Which of these 15 crystals that contain germanium has a maximum zone-centre phonon frequency without LO shift of 342.36 cm⁻¹, within 20.00 cm⁻¹? We find out by running PET-OMAD-S in UPET on one candidate at a time. Earlier calculations already give the volume per atom of each candidate, so we list them here.

| candidate | structure | volume per atom (Å³) |
|---|---|---|
| Ge4C | C2/m | 17.8 |
| GeSnSb4S8 | Cm | 24.3 |
| GaGe2Sb3Te4Se4 | Cm | 27.3 |
| Si5Ge5Sn2 | Cm | 23.2 |
| Si3Ge | R-3m | 22.1 |
| Si3Ge11 | R3m | 22.1 |
| In2GeTe4 | I-4m2 | 29.5 |
| Ge2Sn5C3 | R3m | 20.3 |
| Si4Ge2SnC3 | P3m1 | 15.2 |
| Lu2Ru2SiGe | Pmn2_1 | 17.1 |
| Si7Ge | P-4m2 | 20.3 |
| CaAgGe | P-62m | 20.7 |
| Ge2SnS3 | Cm | 21.1 |
| ZrNbSiGe | Pmmm | 17.0 |
| ZrGeO4 | I-4m2 | 12.4 |

Earlier results for crystals that contain germanium show that those with a larger volume per atom mostly have a lower maximum zone-centre phonon frequency without LO shift. We use that to pick which candidate to try.

We begin with Ge2SnS3 and get 231.19 cm⁻¹.

That lands too low. We choose Lu2Ru2SiGe, which has a smaller volume per atom of 17.1 Å³, and get 350.46 cm⁻¹.

This crystal meets 342.36 cm⁻¹, and we need to look no further.